The question for Y2TaNbO8 (P2) is at which pressure its lattice parameter c reaches 5.170 Å, within 0.005 Å. We are answering it with LDA calculations in SIESTA 5.4.2. Only 0, 4, 8 and 12 GPa are open to us as settings for the runs.

We started at 0 GPa and got 5.239 Å. Our current value is too high, and pressure usually shortens the lattice parameters. That tells us which side to search, so the next setting was 8 GPa, giving 5.170 Å. That result falls inside the tolerance, which completes the search.